### Selecting one of the sheets that contain tellurium by electron affinity

The aim was to find, among 12 sheets that contain tellurium, one whose electron affinity is 3.65 eV to within 0.05 eV. I used PBE in PySCF and calculated one candidate at a time.

Earlier calculations give the band gap of all candidates, as listed below.

| candidate | band gap (eV) |
|---|---|
| Hf6TeSe10S | 0.56 |
| BiSb3Te6 | 0.70 |
| TeO2 | 2.52 |
| Bi2Sb2TeSe5 | 0.61 |
| In2TeS | 1.33 |
| Pt2TeS3 | 1.43 |
| Bi2Te3 | 0.78 |
| PtTeS | 0.63 |
| BiSbTe3 | 0.68 |
| InTe | 1.37 |
| Hf3TeSe5 | 0.27 |
| Bi2Sb2Te3Se3 | 0.35 |

I relied on a trend seen in earlier results for sheets that contain tellurium: where the band gap is larger, the electron affinity mostly falls.

For the first candidate, Hf6TeSe10S, the electron affinity is 5.04 eV. The result lies above the target, so the next candidate was TeO2, with a larger band gap of 2.52 eV. Its result is 3.64 eV. This is the crystal sought, with a value that matches 3.65 eV within the tolerance.